Tuning the formation energy of LiS (P6_3/mmc) by share of S replaced by Se

This search seeks the share of S replaced by Se for which LiS (P6_3/mmc) has a formation energy of -0.9558 eV/atom, with a tolerance of 0.0060 eV/atom. Each run is a PBEsol calculation performed in VASP 6.6.1. Within this study, a crystal can be evaluated at 0, 25, 50, 75 and 100 % only.

The first run, at 25 %, gives -0.9433 eV/atom. The result lies above the target. To establish which way to proceed, the calculation is repeated at 50 %, with the result -0.9172 eV/atom. The direction of the last step was wrong. On the other side, at 0 %, the calculation gives -0.9734 eV/atom. Although -0.9558 eV/atom lies between the results for 0 % and 25 %, which are adjacent among the available settings, neither result falls within the tolerance. Of the two, 25 % comes closest, with -0.9433 eV/atom. Interpolating linearly gives an estimate of about 15 %.